For CsPbCl3 (cubic perovskite), we search for the biaxial strain in the (001) plane that brings the in-plane stress to -0.7 GPa, within 0.1 GPa. Each run uses r2SCAN in VASP 6.6.1. The available runs use -1, -0.5, +0.5 and +1 %, and nothing lies in between.

Starting at +1 %, we find 0.6 GPa. So far the value is too high. We know that more stretching needs more tensile stress. This points to +0.5 % as the next setting, and it yields 0.3 GPa. A linear estimate gives about -1.17 %. Since -1 % is the nearest available setting, we run it and get -0.7 GPa. The result falls within the tolerance, which completes the search.